**Solving for pressure at a prescribed minimum direct gap of C (diamond)**

Target: a minimum direct gap of 7.102 eV within 0.006 eV for C (diamond). Variable: pressure. Calculations: GLLB-SC, GPAW 26.7.0. Structures: relaxed with PBEsol before these calculations. Given: calculations can be carried out at 0, 4, 8 and 12 GPa and at no intermediate or further setting.

Starting at 0 GPa: 7.031 eV. Since the first run already sat at an end of the range and came out too low, every remaining candidate lies on one side of it. Next: 4 GPa. Result: 7.061 eV. The linear estimate is about 9.5 GPa, and the nearest setting available is 8 GPa. It gives 7.089 eV. Since the last step did not go far enough, the next run is further on, at 12 GPa. Result: 7.117 eV. The available settings do not reach 7.102 eV within the tolerance. The bracketing neighbours are 8 GPa and 12 GPa, and the closer of the two is 8 GPa, with 7.089 eV. Joining the two results by a straight line, the target corresponds to about 9.9 GPa.

Summary of runs in the sequence carried out:

| pressure (GPa) | minimum direct gap (eV) |
|---|---|
| 0 | 7.031 |
| 4 | 7.061 |
| 8 | 7.089 |
| 12 | 7.117 |